# Search over biaxial strain in the (001) plane for the strain normal to the plane of RbKCu2O4 (Amm2)

This section finds, by PBEsol calculations in VASP, the biaxial strain in the (001) plane at which the strain normal to the plane of RbKCu2O4 (Amm2) comes within 0.10 % of -0.65 %. Calculations are available only at -1.6, -0.8, +0.8 and +1.6 %.

Run 1: -1.6 %, result 1.24 %. The result is too high. The next setting, -0.8 %, was taken on the side indicated by the fact that a crystal that is stretched in a plane usually gets thinner across it. It gave 0.62 %. By a linear estimate from the two latest runs, the target lies at about +0.84 %. The run is made at +0.8 %, the nearest possible setting, and gives -0.59 %. This satisfies the tolerance for the target value -0.65 %, and the search ends after three runs.

All runs described above are listed below in the order in which they were carried out.

```
strain (%)  normal strain (%)
-1.6                     1.24
-0.8                     0.62
0.8                     -0.59
```